**Cs2LiLaCl6 (P4/mmm): setting the mean nearest-neighbour distance by biaxial strain in the (001) plane**

This section looks for the biaxial strain in the (001) plane that brings the mean nearest-neighbour distance of Cs2LiLaCl6 (P4/mmm) to 2.8795 Å within 0.0040 Å. Each run is a PBE calculation in GPAW. You can pick from -3, -2, -1 and 0 %, and no other settings are possible for the runs.

We start at 0 % and get 2.9100 Å.
A value that is too high has to be corrected, and because stretching a crystal usually moves its atoms apart, the correction means going to −2 %. That run gives 2.8547 Å.
A straight line through the last two runs reaches the target at about −1.1 %. The nearest setting available is −1 %, which gives 2.8822 Å.
That is close enough to 2.8795 Å, and the search ends after three runs.